At which strain along [0001] under uniaxial stress does the density of HfB2 (P6/mmm) reach 11.44 g/cm³, within 0.01 g/cm³? Calculations with PBEsol in VASP can answer this. Runs were possible at a fixed set of settings only. These were -1.6, -0.8, 0, +0.8 and +1.6 %.

A first calculation at 0 % gives 11.38 g/cm³.

It is known that stretching a crystal usually lowers its density. With the value too low, the search turns to -1.6 %. The result there is 11.49 g/cm³.

Fitting a straight line to the last two runs gives about -0.87 %. So the next run is at -0.8 %. It gives 11.44 g/cm³.

That meets the target of 11.44 g/cm³. The answer is -0.8 %, with 11.44 g/cm³, found after three runs.